Which of 13 crystals of space group R-3m has a minimum direct gap of 3.73 eV, within 0.10 eV? The minimum direct gap is calculated with PBEsol in Quantum ESPRESSO, one candidate at a time. The table below shows each candidate's formation energy, as found in earlier calculations.

| candidate | formation energy (eV/atom) |
|---|---|
| Cs2Cd2Br3Cl3 | -1.46 |
| B6Bi | 0.18 |
| NaBiS2 | -0.78 |
| TlBiTe2 | -0.28 |
| KGaO2 | -1.78 |
| CaZnTe2 | -0.81 |
| Sc4GaN5 | -1.71 |
| InAlN2 | -0.49 |
| Cs2HgS2O6 | -1.42 |
| KLaO2 | -2.70 |
| ScZn2Al3O8 | -2.74 |
| ScInS2 | -1.35 |
| ZrHf3O8 | -3.58 |

The choice is guided by a trend seen earlier for crystals of space group R-3m: those with a higher formation energy tend to have a smaller minimum direct gap.

The search opens with TlBiTe2, and the result is 0.22 eV.

Below target. Next is ZrHf3O8, chosen for its lower formation energy (-3.58 eV/atom), and it gives 3.72 eV.

So ZrHf3O8 is the match, at 3.72 eV, found after two runs.